Finding the share of S replaced by Te that gives BeS (zinc blende) the wanted volume per atom

Using UPET with PET-MAD-S 1.6, I searched for the share of S replaced by Te at which the volume per atom of BeS (zinc blende) comes to 14.33 Å³, within 0.40 Å³. The settings we could run are 0, 16.7, 66.7, 83.3 and 100 %. Nothing in between was computed.

The first calculation, at 83.3 %, gives 21.09 Å³. That's too high, and one run doesn't show which way to go, so the next is at 16.7 %. It gives 15.57 Å³.

A linear estimate gives about 2 %. The closest available setting is 0 %, with 14.43 Å³. That is within the tolerance, so the search stops here.